I tried to identify which of 11 crystals with the rock-salt structure has an elastic constant C11 matching 393.56 GPa within 20.00 GPa. For this I ran PBE calculations in Quantum ESPRESSO, one candidate at a time. For each candidate, the mean nearest-neighbour distance is known from earlier calculations, as shown in the following table.

| candidate | mean nearest-neighbour distance (Å) |
|---|---|
| BaO | 2.79 |
| TiC | 2.17 |
| CaS | 2.85 |
| VB | 2.14 |
| LiI | 3.01 |
| MnS | 2.55 |
| SiC | 2.03 |
| InS | 2.84 |
| InSe | 2.96 |
| LaSe | 3.05 |
| TiN | 2.12 |

For crystals with the rock-salt structure, earlier results suggest that the elastic constant C11 is mostly lower when the mean nearest-neighbour distance is larger. I used this rule to pick candidates. I started with MnS, which gave 111.42 GPa. To bring the result up, I went to SiC, which has a smaller mean nearest-neighbour distance (2.03 Å). Its result was 386.89 GPa. I took this crystal as the answer, having made two runs.